# Progress on a search of crystals that contain oxygen by minimum direct gap

Using PBE+D2 in Quantum ESPRESSO, we calculate the minimum direct gap of 13 crystals that contain oxygen one at a time until we find one at 1.10 eV, within 0.20 eV. The crystal structures were relaxed beforehand with PBEsol, a different method from the one used for these values. The mean atomic mass is already known for each candidate and is listed in the table below.

| candidate | structure | mean atomic mass (u) |
|---|---|---|
| V2ZnO6 | C2 | 29 |
| InNi2SbO6 | R3 | 45 |
| Nb2O5 | I4/mmm | 38 |
| MgZnO2 | P3m1 | 30 |
| MgZr2O5 | Cmcm | 36 |
| NbInO4 | P2/c | 45 |
| ZrTi2SnO8 | I-4 | 36 |
| ScZnInO4 | R3m | 41 |
| Al3GaO6 | R3 | 25 |
| SiO2 | P4_32_12 | 20 |
| InAgO2 | P6_3/mmc | 64 |
| Nb2O5 | Pbam | 38 |
| Ga2O3 | R-3c | 37 |

For crystals that contain oxygen, previous results suggest that the mean atomic mass and the minimum direct gap tend to move in opposite directions: a higher mean atomic mass mostly means a smaller minimum direct gap. The search makes use of this. The search begins with NbInO4, with a minimum direct gap of 3.45 eV. The target lies lower, so we went to a crystal with a higher mean atomic mass: InAgO2, at 64 u, which gives 1.09 eV. This crystal is the one we were looking for, so the search stops here.